### Searching crystals of space group Cc for a set shear modulus

Of 14 crystals of space group Cc, we looked for one with a shear modulus of 69 GPa to within 3 GPa, calculating the shear modulus with PBEsol in the unnamed plane-wave code for one candidate at a time. Each candidate's mean nearest-neighbour distance, taken from earlier calculations, is given in the table.

```
candidate	mean nearest-neighbour distance (Å)
MgAg2SnTe3S	2.58
HfSiN2O	1.73
TiSiN2O	1.71
In2SeS2	2.49
Ge2SiN4	1.78
NaH3SO5	1.33
HfGe2N4	1.86
Ca2MgSe3	2.66
ZrSiN2O	1.73
Al3AsP2	2.38
InCuSeS	2.36
Ge2SnN4	1.87
GaCuSeS	2.30
GaCuTeS	2.35
```

For crystals of space group Cc, a larger mean nearest-neighbour distance had mostly come with a lower shear modulus in earlier results, so the search followed that trend. For the first candidate, MgAg2SnTe3S, the shear modulus came out as 13 GPa. The result was below the target, so HfGe2N4 came next, at a smaller mean nearest-neighbour distance of 1.86 Å. It gave 92 GPa. This was too high, so the next candidate had a larger mean nearest-neighbour distance: GaCuSeS, at 2.30 Å. It gave 34 GPa. Too low: the next choice was Ge2SnN4, whose mean nearest-neighbour distance was smaller at 1.87 Å. The result was 69 GPa. It met the target of 69 GPa, so no further crystals were examined.